## Searching among crystals that contain zirconium for a given volume per atom

Which of 12 crystals that contain zirconium has a volume per atom of 17.9 Å³, within 0.4 Å³? The volume per atom is calculated for one candidate at a time with r2SCAN in VASP 6.6.1. The table below gives the mean atomic mass of every candidate, which is known in advance.

| candidate | mean atomic mass (u) |
|---|---|
| Zr10SiSb6As (P-31m) | 97.0 |
| ZrTi2MoGe4 (C2/m) | 71.7 |
| ZrNbO4 (Pmmn) | 41.4 |
| ZrHfGe2O6 (P4mm) | 51.1 |
| Zr3Ti5Si8 (Pmm2) | 46.1 |
| BaSrZrHfO6 (P4/mmm) | 59.1 |
| ZrTe (WC type) | 109.4 |
| Zr4W3N7 (C2/m) | 72.5 |
| Ba3ZrTi2O9 (P4/mmm) | 49.5 |
| ZrAg (R-3m) | 99.5 |
| ZrTi2MoSi4 (C2/m) | 49.4 |
| NaZr2AlO6 (Pmm2) | 32.8 |

In earlier results for crystals that contain zirconium, mean atomic mass and volume per atom have mostly risen together, a higher mean atomic mass going with a larger volume per atom. This helps decide which candidate to try.

The calculation for Ba3ZrTi2O9, the first candidate, gives 13.5 Å³. Too low, so ZrTi2MoGe4 is tried next, with a higher mean atomic mass of 71.7 u. Its result is 17.8 Å³. This is the crystal the search was looking for, found after two runs.